The mean nearest-neighbour distance of Lu2BiN (P4/nmm) versus the pressure, and where it meets the target

Using PBEsol in the unnamed code, I searched for the pressure at which Lu2BiN (P4/nmm) has a mean nearest-neighbour distance of 2.4097 Å, within 0.0020 Å. As for the grid, it covers 0, 2, 4 and 8 GPa and nothing in between, since no other settings could be run.

At 4 GPa, the first calculation comes out at 2.3996 Å. So far the result is too low, and pressure usually brings the atoms closer together. That points to 0 GPa, and running it gave 2.4226 Å.

Drawing a straight line through the last two points puts the target near 2.2 GPa. At 2 GPa, the closest setting available, the result is 2.4107 Å. That is within tolerance of the target, so the search stops here.